To determine at which pressure the lattice parameter a of AlN (wurtzite) comes to 3.0580 Å (within 0.0070 Å), we performed a series of PBEsol calculations with VASP. Runs can be carried out only at 0, 5, 10 and 20 GPa, with no intermediate settings.

A first calculation at 0 GPa gives a value of 3.1136 Å.

With the current value too high, the choice of the next setting follows from the fact that pressure usually shortens the lattice parameters. Accordingly, 5 GPa is calculated next and yields 3.0910 Å.

The linear estimate based on the last two runs is about 12.3 GPa, and the closest setting that can be used, 10 GPa, gives 3.0706 Å.

This moves toward the target without reaching it, and the next run, further on at 20 GPa, yields 3.0352 Å.

No available setting reproduces 3.0580 Å within the tolerance. The results for the neighbouring settings 10 GPa and 20 GPa enclose the target, and the one for 10 GPa, 3.0706 Å, comes closest. Interpolating linearly between them places the target at about 13.6 GPa.